This search finds the thickness of a film with (110) faces that brings the band gap of InP (zinc blende) to 1.161 eV, with a tolerance of 0.040 eV. All runs were done with PBE in SIESTA 5.4.2. Only the settings 4.2, 8.4, 12.6 and 16.9 Å can be used here, so any value in between has to be judged from these runs.

Run 1 is at 8.4 Å and yields 1.383 eV. Since the value is too high and one run says nothing about direction, we add a run at 4.2 Å, which yields 1.913 eV. The last step went the wrong way, so the next run is at 16.9 Å, on the other side. It gives 1.018 eV. With the target bracketed by 8.4 Å and 16.9 Å, we choose 12.6 Å in between. This gives 1.145 eV. This falls inside the tolerance, so no further runs are needed. In total the search took four runs.